**Screening of crystals of three elements for a target value of density**

Among 14 crystals of three elements, a crystal with a density of 4.594 g/cm³ ± 0.200 g/cm³ is sought. Candidates are calculated one after another using SIESTA at the LDA level. The table below lists the candidates together with their mean atomic mass, which is available beforehand.

<table>
<tr><th>candidate</th><th>mean atomic mass (u)</th></tr>
<tr><td>HfMoSi (P3m1)</td><td>101</td></tr>
<tr><td>HfSiC2 (P3m1)</td><td>58</td></tr>
<tr><td>Al3NiRu2 (Pmmm)</td><td>57</td></tr>
<tr><td>Sc3InN4 (Pm-3m)</td><td>38</td></tr>
<tr><td>W2MoS6 (P3m1)</td><td>73</td></tr>
<tr><td>B2SbAs (R3m)</td><td>55</td></tr>
<tr><td>SrCaF4 (R-3m)</td><td>34</td></tr>
<tr><td>Ti2CuW3 (C2)</td><td>118</td></tr>
<tr><td>Co2NiSn (P4/mmm)</td><td>74</td></tr>
<tr><td>AlGa3P4 (Cm)</td><td>45</td></tr>
<tr><td>VMoS4 (Pmmn)</td><td>46</td></tr>
<tr><td>RuMoGe2 (P2_1)</td><td>86</td></tr>
<tr><td>Si3Ge4Sn (P3m1)</td><td>62</td></tr>
<tr><td>HfNb7N8 (P2/m)</td><td>59</td></tr>
</table>

In earlier results for crystals of three elements, the mean atomic mass and the density mostly rise together: a higher mean atomic mass goes with a higher density. This trend is used in selecting the next candidate.

Starting with Ti2CuW3, a value of 13.218 g/cm³ was obtained. Since the value was above the target, AlGa3P4 was tried next, with a lower mean atomic mass of 45 u. The result was 3.739 g/cm³. Joining the last two results by a straight line, the target corresponds to a mean atomic mass of approximately 52 u. The calculation for B2SbAs, the nearest remaining candidate at 55 u, gave 5.772 g/cm³. A linear estimate from the last two points places the target near a mean atomic mass of 49 u. The closest remaining candidate is VMoS4, at 46 u, which yielded 4.669 g/cm³. The target of 4.594 g/cm³ is thereby met within the tolerance, and this crystal is identified as the one sought.